### Screening crystals of space group P31m that contain nitrogen by minimum direct gap

We search 9 crystals of space group P31m that contain nitrogen for a minimum direct gap of 2.16 eV. The tolerance is 0.10 eV. Candidates are calculated one at a time with PBE in Quantum ESPRESSO 7.5.

The table gives the known mean atomic mass of each candidate:

| candidate | mean atomic mass (u) |
|---|---|
| Ga6AsN5 | 46.94 |
| AlB5N6 | 13.76 |
| Al2GaB3P3N3 | 24.25 |
| ScAl2In3N6 | 43.95 |
| Sc5AlN6 | 27.98 |
| ScAl2Ga3N6 | 32.68 |
| Al2In3BN6 | 41.11 |
| AlGa5N6 | 38.30 |
| Al5GaN6 | 24.06 |

The trend holds within crystals of space group P31m that contain nitrogen. Earlier results link a higher mean atomic mass to a smaller minimum direct gap in most cases. So the mean atomic mass guides the choice.

The first candidate is Al5GaN6. Its minimum direct gap comes out as 3.59 eV. We are above the target. We pick a crystal with a higher mean atomic mass. That is AlGa5N6, with 38.30 u, and it gives 2.12 eV. This is the crystal we were looking for. Its result matches the target, 2.16 eV.